# Which of the crystals of two elements comes closest to the wanted bulk modulus

This page tracks a search through 13 crystals of two elements for a bulk modulus of 107 GPa within 10 GPa, with each candidate calculated separately in CP2K 2026.2 at the rev-vdW-DF2 level.

The table below collects the volume per atom for every candidate, taken from earlier calculations.

| candidate | structure | volume per atom (Å³) |
|---|---|---|
| NbS2 | CdI2 type | 19.24 |
| SnC | zinc blende | 16.70 |
| SiC3 | P-4m2 | 8.06 |
| AlP | wurtzite | 20.79 |
| LuZn | CsCl type | 20.75 |
| WSe2 | CdI2 type | 20.96 |
| Rb2Te | antifluorite | 51.59 |
| LaSn3 | Cu3Au type | 28.98 |
| RuS2 | Pa-3 | 15.00 |
| InSe | P6_3/mmc | 30.61 |
| GePb | zinc blende | 33.86 |
| TaB2 | P6/mmm | 9.11 |
| SrO | rock salt | 17.53 |

The choice is guided by a pattern seen in earlier results for crystals of two elements: a larger volume per atom mostly comes with a lower bulk modulus.

Starting with GePb, the bulk modulus is 35 GPa.

Below target. The next choice is LaSn3, with a smaller volume per atom of 28.98 Å³. Its result is 52 GPa.

A straight line through the last two results puts the target at a volume per atom of about 13.19 Å³. Of the remaining candidates, RuS2 comes nearest with 15.00 Å³, and it gives 180 GPa.

The linear estimate from the last two results is a volume per atom of about 22.97 Å³, so we take WSe2, whose volume per atom of 20.96 Å³ is nearest among those left. It gives 45 GPa.

A linear estimate based on the last two results points to a volume per atom of about 18.22 Å³. Among the candidates still open, SrO (17.53 Å³) is nearest, giving 88 GPa.

From a straight line through the previous two points, the target should correspond to a volume per atom near 16.01 Å³. SnC, with 16.70 Å³, is the closest candidate left and comes out at 114 GPa.

This is the crystal we were looking for, so the search ends here, after six runs.